Searching crystals of space group R-3 for a target volume per atom

The question is which of 11 crystals of space group R-3 reaches a volume per atom of 23.5 Å³, with a tolerance of 0.3 Å³. PBEsol calculations in VASP 6.6.1 test one candidate at a time.

Known for all candidates is the mean atomic mass, listed here:

```
candidate  mean atomic mass (u)
Na2VOsO6                   38.3
Ta3Se8                    106.8
Al10CoMo                   35.4
KNbO3                      36.0
LaTaSn2O6                  65.3
ScCu3Se3                   67.5
CaZnC2O6                   22.5
NbCo10Mo                   64.8
LiVO3                      21.2
Li2TaVO6                   34.2
Li2NbBiO6                  41.2
```

Within crystals of space group R-3, mean atomic mass and volume per atom mostly rise together in earlier results, with a higher mean atomic mass giving a larger volume per atom. This guides which candidate comes next. CaZnC2O6 comes first. Its volume per atom is 10.7 Å³. Since the value is too low, ScCu3Se3 follows, with its higher mean atomic mass of 67.5 u. The result is 17.8 Å³. By a straight line through the last two results, the target lies at a mean atomic mass of roughly 103.6 u. Next is Ta3Se8 (106.8 u), with a result of 23.3 Å³. Its result matches the target of 23.5 Å³ within the tolerance, and the search stops after three runs.